**Finding a wanted Fermi velocity among crystals that contain tungsten**

I sought, among 10 crystals that contain tungsten, a crystal with a Fermi velocity of 3.8 ×10⁵ m/s within 0.1 ×10⁵ m/s. The Fermi velocity was computed with MS2 in GPAW 26.7.0, one candidate at a time. The geometries come from an earlier relaxation with PBEsol. The following table shows the mean atomic mass for each candidate, known in advance.

| candidate | mean atomic mass (u) |
|---|---|
| Ga3W (I4/mmm) | 98.3 |
| Co2W (P-3m1) | 100.6 |
| GaPt2W (Heusler) | 160.9 |
| Al3W (I4/mmm) | 66.2 |
| TiWN2 (P-6m2) | 64.9 |
| WMo2 (CdI2 type) | 125.2 |
| WMoC (P3m1) | 97.3 |
| WSiGe (I4mm) | 94.9 |
| WSiC2 (R3m) | 59.0 |
| WP (I4_1md) | 107.4 |

Among crystals that contain tungsten, a higher mean atomic mass has mostly gone together with a higher Fermi velocity in earlier results, and I let this guide my choice.

The search starts with WSiC2. Its Fermi velocity is 3.4 ×10⁵ m/s. The result is below the target. Moving to a higher mean atomic mass, I took Al3W, at 66.2 u, which gives 3.8 ×10⁵ m/s. I stop here, since this crystal meets the target of 3.8 ×10⁵ m/s.